The aim is to find, among 13 crystals of space group Cmmm, a crystal with a volume per atom of 18.17 Å³, accepted within 0.30 Å³. Each candidate is calculated separately with PET-OMAD-S, using UPET. The following table gives the mean atomic mass of every candidate, which is known in advance.

| candidate | mean atomic mass (u) |
|---|---|
| Au7Pd | 185.65 |
| Hf2AlGa | 113.42 |
| AlWS4 | 56.51 |
| TiNb7N8 | 50.64 |
| HfTa | 179.72 |
| Zr3NbN4 | 52.83 |
| TiTa2NbRu4 | 113.37 |
| TiMo | 71.91 |
| ZrHfTi2N4 | 52.68 |
| Al3PtRh2 | 80.31 |
| NbMo3 | 95.19 |
| Sr3Ca3V4O14 | 33.79 |
| TiNbIr2O8 | 54.43 |

In earlier results for crystals of space group Cmmm, the volume per atom mostly rises with the mean atomic mass, so that a higher mean atomic mass goes with a larger volume per atom. The candidates are chosen accordingly. The first crystal to be calculated is Zr3NbN4, and the result is 11.45 Å³. The result is below the target. The search therefore moves to a crystal with a higher mean atomic mass, HfTa (179.72 u), which gives 19.22 Å³. The last result exceeds the target, so Hf2AlGa is calculated next, with a lower mean atomic mass of 113.42 u. It gives 18.11 Å³. The search is complete after three runs, because this crystal matches the target within the tolerance.